Goal: find the biaxial strain in the (001) plane at which KTcO4 (I4_1/a) has an effective electron mass of 2.49 mₑ, within 0.01 mₑ. We use PBEsol calculations in VASP. The data set covers -1.6, -0.8, 0, +0.8 and +1.6 % and no other settings.

The first run, at 0 %, gives 2.55 mₑ. The result is above the target. A second run at +1.6 % shows the direction. It gives 2.61 mₑ.

The last two runs give a linear estimate of about −1.60 %. The next run is at −1.6 %, the nearest available setting. It gives 2.49 mₑ. The target is met at −1.6 %, with 2.49 mₑ, after three runs.